Suppose we want the lattice parameter c of Si5GeN8 (I-4) to be 6.5642 Å, within 0.0050 Å. At which pressure does this happen? We find out through calculations with MACE-MPA-0, run in MACE. Only 0, 4, 8 and 12 GPa are available as settings for the runs, and any answer must be chosen from among them.

The first run is made at 0 GPa and gives a value of 6.5989 Å. With a value that is too high, we can use what physics tells us to pick the next setting. In this case pressure usually shortens the lattice parameters, which points toward 8 GPa, and that setting gives 6.5328 Å. The last two runs define a straight line that crosses the target at around 4.2 GPa. At 4 GPa, the closest setting to that, the result is 6.5649 Å. The result lies within the tolerance, which means the search is finished. Reaching 6.5642 Å took three runs.